**Pressure of W (bcc) tuned by uniaxial strain along z**

Aim of this series: the uniaxial strain along z giving W (bcc) a pressure of 5.1 GPa within 0.4 GPa, found from runs with r2SCAN in the unnamed plane-wave code. Settings available for the runs: -3, -2.5, -2, -1.5, -1 and -0.5 %. Nothing in between could be run.

The first run, at -1 %, gave 3.3 GPa. Result too low. Because stretching a crystal lowers the pressure in it, the search moved to -1.5 %, which returned 5.0 GPa. The search ended here, since the result was inside the tolerance. Total: two runs.